### Crystals that contain indium screened for transverse speed of sound

Which of 10 crystals that contain indium has a transverse speed of sound of 3.7 km/s, within 0.1 km/s? The transverse speed of sound is calculated with PET-OMat-S in UPET 0.3.1, one candidate at a time.

The table lists the mean atomic mass of each candidate, which is already known:

| candidate | structure | mean atomic mass (u) |
|---|---|---|
| GaIn4P5 | R3m | 68 |
| In4SbAs3 | P-43m | 101 |
| AlIn4AuAs5P | Cm | 91 |
| Sc2InN3 | I4/mmm | 41 |
| AlGaInSb3 | Pmm2 | 96 |
| AlIn5N6 | P31m | 57 |
| AlInP2 | R3m | 51 |
| Al2In2Sb3As | Fmm2 | 90 |
| AlGa4InSb6 | Cm | 96 |
| AlIn2N3 | Cm | 50 |

We rely on a trend seen in crystals that contain indium. There, the transverse speed of sound is mostly lower when the mean atomic mass is higher. The trend applies only to crystals that contain indium.

1. First comes Al2In2Sb3As. The calculated transverse speed of sound is 2.3 km/s.
2. Too low. Next comes AlIn2N3, whose mean atomic mass is lower at 50 u. Its result is 3.5 km/s.
3. A linear estimate from the last two results points to a mean atomic mass of about 43 u. The closest candidate left is Sc2InN3, with 41 u. Its result is 4.6 km/s.

The range from 41 u to 50 u is where the wanted mean atomic mass should lie. That range follows from the results so far and the rule that guided the search. It contains no untried candidate. The closest result was 3.5 km/s, for AlIn2N3. The search ends here without a match.